The maximum atomic spin moment of Fe2CoNiB2 (Pma2) was to be brought to 1.752 μB, within 0.006 μB, by choosing the biaxial strain in the (001) plane. Each run used PBEsol in VASP. Runs were possible only at 0, +0.5, +1 and +1.5 %.

The search started at 0 %, which gave 1.710 μB. The search opened at an extreme setting. The value there was under the target, so the next run moved inward to +1 %, which yielded 1.793 μB. A straight line through the two latest runs gave about +0.51 % for the target, so the next run was at +0.5 %, the closest available. It gave 1.753 μB. The result fell inside the tolerance, so no further runs were made. The search took three runs.